At which pressure does the lattice parameter c of SrLa2SnO6 (P2_1/c) reach 6.0603 Å, within 0.0030 Å? This is answered with SevenNet-0 calculations in SevenNet 0.13.0. Calculations can be carried out only at the following settings: 0, 1.5, 3 and 6 GPa.

The first run, at 6 GPa, gives 6.0337 Å.

Because pressure usually shortens the lattice parameters, a value that is too low indicates which side to search next. The choice is 1.5 GPa, giving 6.0734 Å.

Using a straight line through the last two runs, the estimate is about 3.0 GPa. The nearest setting, 3 GPa, yields 6.0589 Å.

This meets the target: at 3 GPa the result is 6.0589 Å, after three runs in total.